The question addressed was at what biaxial strain in the (001) plane the volume per atom of Zn3SO2 (Cmc2_1) would be 14.84 Å³, with a tolerance of 0.01 Å³. It was answered by a series of PBE calculations in VASP 6.6.1. The calculations were restricted to 0, +0.5, +1 and +1.5 %, and no other settings were available.

At +0.5 %, the initial calculation yielded 14.67 Å³. The current value was too low, and because stretching a crystal usually gives it more volume, the search turned to the side this implied. At +1.5 % the result was 14.84 Å³. The target was reached at +1.5 %, with a value of 14.84 Å³. The search had taken two runs.